Target for Na4PNF2 (P3m1): a density of 2.73 g/cm³, within 0.03 g/cm³. I vary the pressure and calculate each setting with SevenNet-l3i5 in SevenNet. I can only run the calculations at 0, 3, 6 and 9 GPa.

The first setting I try is 3 GPa. Result: 2.40 g/cm³. The last result is too low, and pressure raises the density. I therefore chose 6 GPa as the next setting. Result: 2.55 g/cm³.

Taking the last two points as a straight line puts the target at roughly 9.6 GPa, so I go to 9 GPa, the nearest setting. It gives 2.74 g/cm³. This is close enough to 2.73 g/cm³, and the search ends.